For MgRuP2 (R3m), we look for the pressure at which the density comes to 3.87 g/cm³, allowing 0.01 g/cm³ either way. We use PBE in Quantum ESPRESSO for each calculation. Only the settings 0, 1, 2, 3 and 4 GPa can be used for the runs, so we have to pick from this list.

The first run, at 0 GPa, gives 3.73 g/cm³.

The current result is too low. We can use what we know, namely that pressure raises the density, to pick 1 GPa as the next setting. It gives 3.78 g/cm³.

If we draw a straight line through the last two results, it hits the target at about 2.8 GPa. We run the nearest available setting, 3 GPa, and get 3.86 g/cm³.

This result is within the tolerance, and we are done after three runs.

For an overview, the following table collects all the runs in the order they were carried out.

| pressure (GPa) | density (g/cm³) |
|---|---|
| 0 | 3.73 |
| 1 | 3.78 |
| 3 | 3.86 |